**The band gap of Ge4Se3S (Pm) as a function of the strain along [100] under uniaxial stress**

The target is a band gap of 0.69 eV for Ge4Se3S (Pm), with a tolerance of 0.01 eV. The setting to be varied is the strain along [100] under uniaxial stress. All runs use rev-vdW-DF2 in VASP. The choice of setting is limited. A run can be made at -1, 0, +1 and +2 % only.

A first calculation at 0 % yields 0.76 eV.

The value is too high, but one run gives no direction. A further run at −1 % is needed. It yields 0.69 eV.

That value falls within the tolerance, and the search stops here.